# Biaxial strain in the (0001) plane at which AlInO3 (P6_3/mmc) attains the wanted strain normal to the plane

Sought is the biaxial strain in the (0001) plane at which AlInO3 (P6_3/mmc) has a strain normal to the plane of 1.4 %, within 0.2 %. Calculations with PBEsol in the unnamed plane-wave code are used. Runs are restricted to -2, -1, +1 and +2 %, and no other settings can be used.

Starting at +1 %, the result is -0.9 %. It is known that a crystal that is stretched in a plane usually gets thinner across it. With the current value too low, -1 % was therefore chosen next, and 0.9 % was obtained.

The linear estimate based on the last two runs is -1.6 %. Taking the nearest available setting, -2 %, yields 1.7 %. No setting meets the target. The target of 1.4 % lies between the results for the neighbouring settings -2 % and -1 %, but neither result is within the tolerance. The closest is -2 %, with 1.7 %. A straight-line interpolation between the two reaches the target at about -1.6 %.